Which biaxial strain in the (0001) plane sets the band gap of BeTe (wurtzite) to a given value

The aim is the biaxial strain in the (0001) plane at which BeTe (wurtzite) has a band gap of 3.17 eV (tolerance 0.03 eV). Runs were done with GLLB-SC in GPAW 26.7.0. Structures were not relaxed at this level but taken from a PBE relaxation. There are no runs outside -3.6, -2.4, -1.2 and 0 %, so intermediate settings cannot be checked.

The initial calculation at 0 % gives 3.44 eV.

Result of the first run is too high, and it was taken at the outermost setting. The search therefore continues on the only side left, with -2.4 %, giving 3.18 eV.

The target was 3.17 eV, and this result is within the tolerance, which ends the search.